For Ga5As2P3 (R3m), the question is which biaxial strain in the (0001) plane gives a minimum direct gap of 0.84 eV within 0.01 eV. Each run is a PBE calculation in VASP. The answer is limited to the computed settings, which are -2.25, -1.5, -0.75 and 0 %.

At 0 %, the starting point, the result is 0.79 eV. Because the first run, at the end of the range, gave too low a value, all remaining candidates lie on one side. The next is −1.5 %, with a result of 0.88 eV. A straight line through the last two runs reaches the target at about −0.83 %. The nearest available setting, −0.75 %, gives 0.84 eV. The result lies within the tolerance, and the search stops here.